A chosen maximum gap near the Fermi level for BaS (rock salt), reached by varying the share of Ba replaced by La

We look for the share of Ba replaced by La that brings the maximum gap near the Fermi level of BaS (rock salt) to 1.756 eV (tolerance 0.040 eV), calculating with PBEsol in VASP. The choice is limited to 0, 6.25, 12.5 and 25 %. Settings in between can't be run.

A first run at 25 % comes out at 1.312 eV. We started at the end of the range, and the result came out too low. That leaves settings on one side only. Next is 12.5 %, which gives 1.737 eV. Good enough. The search is finished.